Finding the right minimum direct gap among crystals that contain fluorine

The aim here is to find, among 12 crystals that contain fluorine, one with a minimum direct gap of 2.99 eV to within 0.30 eV. Each candidate is calculated in turn using PBE in GPAW. We used crystal structures relaxed earlier with r2SCAN.

For guidance, the table below gives the known mean atomic mass of every candidate.

```
candidate	structure	mean atomic mass (u)
SnPbI2F2	P4mm	102.95
SnPbCl2F2	P4mm	72.47
Y3CF5	P-62m	41.52
K2TeOF4	Cmcm	37.22
ScCuF4	R-3m	30.75
BeF2	fluorite	15.67
Cs2NaYF6	Fm-3m	49.17
BeF2	P3_121	15.67
YSeF	R-3m	62.29
Pb2OF2	Cmmm	93.68
Ca2OF2	Cmmm	26.83
BaZnAsF	P4/nmm	74.16
```

The choice is guided by earlier results for crystals that contain fluorine: those whose mean atomic mass is higher mostly have a minimum direct gap that is smaller. The first candidate is K2TeOF4, with a minimum direct gap of 4.93 eV. Since the result is above the target, the next candidate should have a higher mean atomic mass. We pick YSeF (62.29 u), which gives 3.12 eV. That makes it the crystal the search was after, and it ends after two runs.